We search 11 crystals of 5 elements for one with a density of 1.98 g/cm³, within 0.06 g/cm³. Each candidate is calculated in turn with HSE06+D3 in VASP. For guidance, the table below gives the known mean atomic mass of each candidate.

```
candidate	structure	mean atomic mass (u)
PH2SeC8F3	P-1	17.7
HC5SIO	P2_1/c	26.2
H2C9S2I2N2	P-1	26.8
PdH12C12N2Cl4	P-1	14.0
Bi3Sb3Te3Se4S2	P1	117.0
H3C4S2NO	P-1	13.2
HgH4C3NCl2	P-1	29.6
H2C10SO2F4	P-1	13.8
P2H2C9S2Cl2	P-1	18.1
TeH2C10O2F4	P-1	18.8
PTeH2C8F3	P-1	20.9
```

Earlier results for crystals of 5 elements show that those with a higher mean atomic mass mostly have a higher density. This guides the choice of candidates. First we calculate H3C4S2NO and obtain 1.72 g/cm³. Since the value is too low, we move to TeH2C10O2F4, which has a higher mean atomic mass (18.8 u). The result is 2.44 g/cm³. The result is above the target. Next is PdH12C12N2Cl4, with a lower mean atomic mass of 14.0 u, which gives 1.97 g/cm³. This is the crystal we were after, which ends the search after three runs.